At which biaxial strain in the (0001) plane does K5AgSe3 (P-62m) have an in-plane stress of 0.38 GPa, to within 0.08 GPa? Calculations with PBEsol in VASP 6.6.1 are used to answer this. Runs are possible only at the following settings: -1.5, -0.75, +0.75 and +1.5 %.

The search begins at +1.5 %, which gives 0.71 GPa. At present the value is too high. Physics tells us that more stretching needs more tensile stress, so -0.75 % comes next. Its result is -0.41 GPa. Following a linear estimate from the last two results, the target lies near +0.84 %, so the next run is at +0.75 %. It gives 0.37 GPa. Being within the tolerance, this result concludes the search.